I looked for the thickness of a film with (11-20) faces that brings the surface energy of BN (wurtzite) to 2.21 J/m², within 0.01 J/m², using PBE in VASP 6.6.1. For reference, the setup only allows runs at 3.8, 6.4, 8.9 and 11.5 Å.

At 11.5 Å, the first calculation comes out at 2.18 J/m². Since the first run used an extreme setting and its value was too low, the search can only move one way from there. The next run, with 8.9 Å, gave 2.19 J/m². That was a step in the right direction but too small. At 3.8 Å, further on, the result is 2.47 J/m². The target lies between the results at 3.8 Å and 8.9 Å, so the next run is at 6.4 Å, in between. It gives 2.21 J/m². Good enough, as it's inside the tolerance, and the search ends there.